My target is a mean nearest-neighbour distance of 2.6029 Å for ZrTiSe4 (P-4m2), with a tolerance of 0.0009 Å. I vary the pressure and calculate each setting with PBEsol in VASP 6.6.1. I have set up calculations at 0, 1, 2 and 3 GPa only. Settings between these values are not possible.

I started at 0 GPa, which gives 2.6150 Å. The value so far was too high. Since pressure usually brings the atoms closer together, I moved to 2 GPa, on the side this points to, and obtained 2.6024 Å.

Since this is within the tolerance, no further runs were needed. From interpolation between the runs, I put the exact point for 2.6029 Å at about 1.92 GPa.